# Which of the crystals that contain scandium has the wanted formation energy

Let us find, among 10 crystals that contain scandium, one whose formation energy is -0.413 eV/atom within 0.070 eV/atom. We calculate the candidates one by one with MACE-MPA-0 in MACE.

Earlier calculations give the mean nearest-neighbour distance for each candidate, as listed here.

<table>
<tr><th>candidate</th><th>mean nearest-neighbour distance (Å)</th></tr>
<tr><td>ScHf3Al2Ga2 (C2/m)</td><td>2.9513</td></tr>
<tr><td>Rb2KScH6 (Fm-3m)</td><td>2.3213</td></tr>
<tr><td>Sc2CO (P-6m2)</td><td>2.1646</td></tr>
<tr><td>Sc2GaInN4 (P3m1)</td><td>2.0608</td></tr>
<tr><td>ScIn3O6 (Cm)</td><td>2.0967</td></tr>
<tr><td>ScAl2GaS6 (R3)</td><td>2.4144</td></tr>
<tr><td>ScGa3Cu4O8 (P-3m1)</td><td>1.9136</td></tr>
<tr><td>ScInCdO4 (R3m)</td><td>2.1388</td></tr>
<tr><td>Sc3Ta3Al2N2 (Amm2)</td><td>2.2995</td></tr>
<tr><td>Sc2GaN3 (P-6m2)</td><td>2.1029</td></tr>
</table>

To choose the next candidate, we use a trend from earlier results for crystals that contain scandium: where the mean nearest-neighbour distance is larger, the formation energy is mostly higher too.

We start with ScIn3O6, which gives -2.146 eV/atom. Since the result is too low, ScHf3Al2Ga2 comes next. Its mean nearest-neighbour distance of 2.9513 Å is larger. The calculation gives -0.403 eV/atom. The result is close enough, so the search can stop here with this crystal.